To find a band gap of 0.7 eV, within 0.1 eV, among 14 crystals that contain gallium, we calculate the band gap of single candidates in turn, with r2SCAN in VASP. We did not relax the structures with the same method: that step had already been done with PBEsol.

Before any calculation, we already know the mean atomic mass of each candidate, as listed below.

| candidate | structure | mean atomic mass (u) |
|---|---|---|
| AlGaBi2 | P-4m2 | 129 |
| Ga4InAs5 | I-4 | 77 |
| Al3Ga4BiAs6 | I-4m2 | 73 |
| GaSb | zinc blende | 96 |
| ScGaIn2N4 | R-3m | 50 |
| Al2GaBN4 | Cm | 24 |
| Sr2TaGaO6 | P4/mbm | 52 |
| Ga2Tl2Te3Se | Pma2 | 126 |
| Ga2SbP | P-4m2 | 73 |
| Ga3InAsP3 | Cm | 61 |
| Ga2Sb3As2P3 | R3m | 75 |
| Ga2In3As2P3 | R3m | 73 |
| AlGaSbAs | C2/m | 73 |
| GaIn6As5N2 | R3m | 83 |

We let earlier results for crystals that contain gallium guide the choice. In those, a higher mean atomic mass mostly came with a smaller band gap.

The first candidate is Al2GaBN4, and its band gap comes out as 3.9 eV. Too high, then, and so the next candidate should have a higher mean atomic mass. We take GaSb (96 u) and find 0.5 eV. A linear estimate from the last two results points to a mean atomic mass of about 92 u. Of those left, GaIn6As5N2 is nearest at 83 u. It gives 0.0 eV. Contrary to the rule of thumb, GaIn6As5N2 took us further from the target. The mean atomic mass is evidently not the only factor, so we carry on. We fall short of the target, so the next candidate is Al3Ga4BiAs6, with a lower mean atomic mass of 73 u. Its result is 0.6 eV. The search is finished, since this crystal comes close enough to 0.7 eV. It took four runs.